# MgZnAl4O8 (F-43m) and pressure: a step-by-step search for a wanted band gap

Suppose we want the band gap of MgZnAl4O8 (F-43m) to be 4.3 eV, within 0.1 eV. At which pressure does this happen? We find out through calculations with PBE, run in VASP. Only 0, 5, 10 and 20 GPa are available as settings for the runs, and any answer must be chosen from among them.

To get started, we calculate at 20 GPa and obtain 5.0 eV. Since the first run sat at the edge of the available settings and its value was too high, all remaining candidates lie on one side. Of these, 5 GPa comes next, and it gives 4.5 eV. From a linear estimate based on the latest two runs, the target should be reached at about -1.0 GPa. We choose 0 GPa as the nearest setting and obtain 4.3 eV. This is close enough to 4.3 eV to count as a match, so no further runs are needed. In total we made three runs.

The table below lists every run described above, in the order in which we carried them out.

| pressure (GPa) | band gap (eV) |
|---|---|
| 20 | 5.0 |
| 5 | 4.5 |
| 0 | 4.3 |